The strain along [11-20] under uniaxial stress at which the mean nearest-neighbour distance of V2O3 (R-3c) equals 1.974 Å within 0.001 Å is sought. Calculations are carried out with r2SCAN in VASP. Only the settings 0, +1, +2 and +3 % are available for runs.

The search is started at +3 %, where 1.958 Å is found.
Because the first run was placed at the end of the available range and its value was too low, the search is restricted to the settings on one side. The next run uses +1 %, and 1.964 Å is obtained.
To continue the change that moved the value toward the target, the next run is placed at 0 %. The result is 1.974 Å.
This is within the tolerance around the target of 1.974 Å, and the search is ended after three runs.